The question addressed here is at which share of Sb replaced by As the lattice parameter a of Al2SbP (P-4m2) reaches 5.6112 Å, within 0.0100 Å, and it is answered by PBE calculations in VASP. Calculations are available only at 0, 33.3, 66.7 and 100 %, so the answer can be given only in terms of these settings.

Starting at 0 %, the first run returns 5.8553 Å.

With the first run at one end of the range producing a value that was too high, only settings lying on one side were left to examine. Of these, 33.3 % came next, and the result was 5.7787 Å.

The direction was right but the step was too small, so the search moves on to 66.7 %, where the result is 5.6989 Å.

Since the step moved towards the target but did not reach it, the next run goes further in the same direction, to 100 %, and returns 5.6176 Å.

No further calculation is required, as this result already lies within the tolerance.